The share of As replaced by P is sought at which ZnAlAsS (R3m) has a transverse speed of sound of 3.62 km/s, to within 0.03 km/s. The transverse speed of sound is calculated with PET-OMat-S using UPET. Calculations are available only at the following settings: 0, 33.3, 66.7 and 100 %.

The search starts at 66.7 %, with a result of 3.42 km/s.

The value is too low. One run does not indicate the direction, so a second run follows at 100 %, giving 3.62 km/s. The deviation from the target is within the tolerance. The search therefore ends.